The aim is to find the strain along [11-20] under uniaxial stress at which the mean nearest-neighbour distance of ScVAlC (P-6m2) reaches 2.2598 Å, within 0.0010 Å. Calculations with PBEsol in VASP 6.6.1 are used to answer this. Calculations are available only at the settings -3, -2, -1 and 0 %.

Starting at 0 %, the calculation produces 2.2886 Å.

The value so far is too high. Since stretching a crystal usually moves its atoms apart, the next run used -2 %, which gave 2.2693 Å.

The last two results, joined by a straight line, point to about -3.0 %. Since the nearest available setting is -3 %, the next run is made there. It gives 2.2600 Å.

This is close enough to the target of 2.2598 Å, and the search stops.

For reference, the runs described above are given below in the order in which they were made.

\begin{tabular}{lr}
\hline
strain (\%) & mean nearest-neighbour distance (Å) \\
\hline
0 & 2.2886 \\
-2 & 2.2693 \\
-3 & 2.2600 \\
\hline
\end{tabular}